Which of 10 crystals with the Heusler structure has a maximum atomic spin moment of 2.75 μB, within 0.07 μB? The maximum atomic spin moment is calculated with LDA in FLEUR for one candidate at a time. All structures had first been relaxed with PBEsol.

Values of the density of states near the Fermi level for all candidates are available from earlier calculations and appear below.

| candidate | DOS within 0.2 eV of the Fermi level (states/eV per atom) |
|---|---|
| MnPt2Sb | 0.614 |
| MnPd2Sb | 0.473 |
| Fe2RuPb | 1.342 |
| MnCo2Si | 0.383 |
| VFeRu2 | 1.122 |
| MnNi2Sn | 0.704 |
| MnNi2Sb | 0.558 |
| CoNi2Si | 1.259 |
| CrCo2Si | 0.739 |
| MnNi2Si | 0.726 |

Since earlier results for crystals with the Heusler structure show a higher density of states near the Fermi level mostly going with a smaller maximum atomic spin moment, the candidates are chosen accordingly. The search starts with MnPt2Sb, which gives 3.68 μB. Since the result is too high, the next candidate has a higher density of states near the Fermi level. This is VFeRu2, at 1.122 states/eV per atom, and it gives 2.72 μB. The target of 2.75 μB is met by VFeRu2, which gives 2.72 μB.